We looked for the biaxial strain in the (001) plane at which the band gap of SrTiO3 (I4/mcm) comes to 2.18 eV, allowing a tolerance of 0.01 eV. Each run used WC in Quantum ESPRESSO. Structures were relaxed with PBEsol first, and the properties were then calculated on those fixed structures with a different method. Bear in mind that we can only look at -3, -2, -1 and 0 %, since those are the settings for which runs can be done here.

At 0 %, the starting point, the result is 1.96 eV. The first run sat at one end of the available settings and its value came out too low. That leaves only the settings on one side, so the next run uses -2 %, which gives 2.11 eV. A straight line through the last two runs reaches the target at about -2.9 %. The nearest available setting is -3 %, which gives 2.18 eV. That is close enough to the target of 2.18 eV, and the search ends.